### Selecting one of the crystals that contain osmium by formation energy

Which of 12 crystals that contain osmium has a formation energy of -1.363 eV/atom, within 0.070 eV/atom? I calculated the formation energy with MACE-MPA-0 in MACE, one candidate at a time. For each candidate, the mean nearest-neighbour distance is already known from earlier calculations. I collect these values in the following table.

```
candidate  structure  mean nearest-neighbour distance (Å)
MnCoOsSi       F-43m                                2.514
CaOsO3        I4/mcm                                2.067
Os2Ge3         P-4c2                                2.438
Ba2CdOsC6      Fm-3m                                2.272
MnCoNi5Os       Pmm2                                2.515
CsOs2O6        Fd-3m                                2.074
Al2Os6C       P4/mmm                                2.322
LiOsSi2O6      Fm-3m                                2.061
K2LiOs2O6        R-3                                2.157
HoOs2Ge2      I4/mmm                                2.618
YOs4P12         Im-3                                2.367
Sr2OsS2O2       Imm2                                2.317
```

Among crystals that contain osmium, earlier results show that those with a larger mean nearest-neighbour distance mostly have a higher formation energy. I used this to guide the choice.

For the first candidate, Al2Os6C, the formation energy is 0.256 eV/atom. The result lies above the target, so the next candidate was CaOsO3, with a smaller mean nearest-neighbour distance of 2.067 Å. Its result is -1.843 eV/atom. The linear estimate from the last two results is a mean nearest-neighbour distance of about 2.125 Å. Among the remaining crystals, K2LiOs2O6 with 2.157 Å is nearest, and its result is -1.409 eV/atom. I stopped at K2LiOs2O6, which gives -1.409 eV/atom and so meets the target.